### Candidate search for a specified ionisation energy among films with (100) faces

Calculations with PBEsol in GPAW 26.7.0 were run on one candidate at a time to find which of 13 films with (100) faces had an ionisation energy of 5.00 eV, within 0.10 eV. For each candidate, mean nearest-neighbour distance was available from earlier calculations and is shown here.

```
candidate      crystal structure    film  mean nearest-neighbour distance (Å)
Cu2GeSe3(100)               Imm2   4.0 Å                               2.3221
Al3AsP2(100)                Imm2   7.8 Å                               2.3566
BaTe3(100)               P-42_1m  11.9 Å                               3.1222
Si5Ge2C3(100)                 C2  15.3 Å                               2.0142
SiGeN2O(100)                P2_1  19.2 Å                               1.7000
Al2GaAs3(100)               Imm2   8.0 Å                               2.4429
BaAl2Te4(100)               I422  16.9 Å                               2.7597
Al3As2P(100)               I-4m2   5.9 Å                               2.4030
ZrS2(100)                 Pca2_1   9.6 Å                               2.4493
Al2AsP(100)               Pmn2_1   7.9 Å                               2.3671
SiO2(100)                 Pna2_1  10.2 Å                               1.5916
In2TeS(100)               Pmn2_1   6.3 Å                               2.5959
RbLiS(100)                P4/nmm  10.9 Å                               2.6892
```

Earlier results for films with (100) faces showed that those with a larger mean nearest-neighbour distance mostly had a lower ionisation energy. This guided the choice of candidates.

The first candidate was Al2GaAs3(100), with an ionisation energy of 5.27 eV. Since the last result exceeded the target, In2TeS(100) was tried next, as its mean nearest-neighbour distance of 2.5959 Å was larger. It gave 4.98 eV. This crystal met the tolerance, and the search ended with it. In total, two runs were made.